## Pressure required for a given lattice parameter c in Ga3B3AsN5 (P3m1)

Target: lattice parameter c of Ga3B3AsN5 (P3m1) equal to 17.63 Å, within 0.01 Å. The pressure needed is found from rev-vdW-DF2 calculations in VASP 6.6.1. No settings other than 0, 0.5, 1 and 2 GPa can be run.

The search begins at 0 GPa, which gives 17.73 Å.

Because pressure usually shortens the lattice parameters, and the value obtained so far is too high, the search was moved to 0.5 GPa. This run gave 17.68 Å.

By a straight line through the two latest results, the target lies at about 1.00 GPa. The run at 1 GPa, nearest to it, gives 17.63 Å.

This falls within the tolerance, so no further settings were tried.